A series of PBE calculations in the unnamed code was undertaken to establish the pressure at which the volume per atom of GeSnC14 (P-4m2) lies within 0.02 Å³ of 7.67 Å³. The runs are restricted to 0, 4, 8 and 16 GPa, and no other settings are available.

The initial run was made at 8 GPa and produced 7.48 Å³.

Because pressure lowers the volume per atom, a value that is too low indicates which side of the range to pursue. The run at 4 GPa was chosen on that basis and yields 7.57 Å³.

A straight line through the last two runs reaches the target at about -0.4 GPa. The nearest available setting is 0 GPa, which gave 7.67 Å³.

The result is within the tolerance, so no further runs are required.